This section asks what biaxial strain in the (001) plane brings the density of BaNi3O4 (Cmmm) to 5.666 g/cm³. A tolerance of 0.010 g/cm³ applies, and the calculations use r2SCAN+rVV10 in the unnamed plane-wave code. No settings other than -4.5, -3, -1.5 and 0 % can be run.

The initial run is made at 0 % and gives 5.472 g/cm³. So far the value is too low. The relevant fact is that stretching a crystal usually lowers its density. Accordingly, -1.5 % is tried next. Its result is 5.535 g/cm³. A linear estimate based on the two most recent runs gives about -4.6 %. The nearest setting available is -4.5 %, and the result there is 5.668 g/cm³. With this value the target is reached within the tolerance. The search is complete.

Table 1 gathers the runs described in this section. Each row corresponds to one run, in the order performed.

| strain (%) | density (g/cm³) |
|---|---|
| 0 | 5.472 |
| -1.5 | 5.535 |
| -4.5 | 5.668 |